Using SIESTA 5.4.2 with BLYP, we determined which biaxial strain in the (010) plane brings the volume per atom of NbMo3C2N2 (Pm) to 10.88 Å³, allowing a deviation of 0.02 Å³. Runs are available at -2.4, -1.6, -0.8 and 0 % and at no other settings.

The initial setting of 0 % results in 11.01 Å³.

The current value is too high. As stretching a crystal usually gives it more volume, the appropriate next setting is -0.8 %, and this yields 10.89 Å³.

With the target of 10.88 Å³ now matched within the tolerance, the search ends after two runs.